You wanted to know which of the 9 crystals of space group Pnma has a mean nearest-neighbour distance of 2.76 Å, within 0.04 Å. Since the mean nearest-neighbour distance has to be calculated for one candidate at a time, I ran them one after another with rev-vdW-DF2 in CP2K. The mean atomic mass was known beforehand for all candidates, and I have listed it in the table below.

<table>
<tr><th>candidate</th><th>mean atomic mass (u)</th></tr>
<tr><td>CO2</td><td>15</td></tr>
<tr><td>GeTe</td><td>100</td></tr>
<tr><td>Ba2CdS3</td><td>81</td></tr>
<tr><td>GeS</td><td>52</td></tr>
<tr><td>HfSi</td><td>103</td></tr>
<tr><td>GeSe</td><td>76</td></tr>
<tr><td>PbH3F</td><td>46</td></tr>
<tr><td>NiGe</td><td>66</td></tr>
<tr><td>PdSn</td><td>113</td></tr>
</table>

Earlier results for crystals of space group Pnma show that those with a higher mean atomic mass mostly have a larger mean nearest-neighbour distance, and I used this to guide the choice.

To begin with I took GeSe, which gave 2.60 Å.

That is too low, so next I took a crystal with a higher mean atomic mass: Ba2CdS3, whose mean atomic mass is 81 u. It gave 2.78 Å.

That makes this crystal the one being looked for, and the search stops here.